The goal is the number of layers that brings the electron affinity of GeSe (Pnma) to 3.521 eV, within 0.010 eV. We calculate with HSE06@PBE in GPAW 26.7.0. Before these calculations, we relax all crystal structures with rVV10. A run is possible at 1, 2, 3 and 4 layers, and at no setting in between or beyond.

A first run at 1 layer returns 3.279 eV. A value that is too low at the outermost setting leaves only one direction open. The search therefore tries 3 layers next and obtains 3.488 eV. The direction is right but the step is too small. A run further on, at 4 layers, gives 3.520 eV. With this result inside the tolerance, the search is complete.